You wanted to know what biaxial strain in the (100) plane brings the density of GaAl3N4 (I-42m) to 4.064 g/cm³, give or take 0.010 g/cm³. I ran PBEsol calculations in VASP 6.6.1 to find out. Bear in mind that the only settings available for runs are -4.5, -3, -1.5 and 0 %.

Starting at 0 %, I obtained 4.011 g/cm³. So far the value had come out too low. As stretching a crystal usually lowers its density, the sensible next step was -1.5 %, and that run gave 4.069 g/cm³. That falls within the tolerance, so no further runs were needed. Interpolating between the runs, exactly 4.064 g/cm³ would be reached at about -1.37 %.